**Finding a crystal with a wanted bulk modulus among crystals of space group R-3m that contain silicon**

The question is which of 10 crystals of space group R-3m that contain silicon reaches a bulk modulus of 123.49 GPa, with a tolerance of 2.00 GPa. MACE-MPA-0 calculations in MACE 0.3.16 test one candidate at a time.

Each candidate's mean nearest-neighbour distance is known from earlier calculations and appears in the following table.

```
candidate   mean nearest-neighbour distance (Å)
TiTaSi2                                   2.527
Fe2Co4SiSb                                2.372
ZrTaSi2                                   2.595
CoPtSi4                                   2.344
Nb2NiIrSi2                                2.487
MgSiAs2                                   2.602
CoIrSi4                                   2.336
HfTaSi2                                   2.588
CoCuSi4                                   2.335
CoPdPt2Si8                                2.425
```

Among crystals of space group R-3m that contain silicon, a larger mean nearest-neighbour distance mostly goes with a lower bulk modulus, according to earlier results. The choice of candidate follows this.

Calculated first, CoPdPt2Si8 gives a bulk modulus of 146.89 GPa. That lies above the target. Choosing a larger mean nearest-neighbour distance leads to Nb2NiIrSi2, at 2.487 Å, which gives 134.45 GPa. A linear estimate puts the target near a mean nearest-neighbour distance of 2.542 Å, so TiTaSi2, the nearest remaining at 2.527 Å, comes next. The result is 124.90 GPa. This crystal meets the target within the tolerance, which ends the search.